**Control of the volume per atom of BaSi2 (P6/mmm) by the pressure**

Calculations with SevenNet-0 in SevenNet 0.13.0 locate the pressure at which the volume per atom of BaSi2 (P6/mmm) comes to 25.3 Å³, accepting a deviation of 0.1 Å³. We compute this quantity only at 0, 0.5, 1, 1.5 and 2 GPa.

Starting at 0 GPa, we obtain a value of 25.7 Å³. With the current value too high, we turn to 1 GPa, because pressure lowers the volume per atom. This run yields 25.1 Å³. Drawing a straight line through the two latest results places the target at about 0.67 GPa. At the nearest setting, 0.5 GPa, we find 25.4 Å³. This result lies within the tolerance, and the search ends.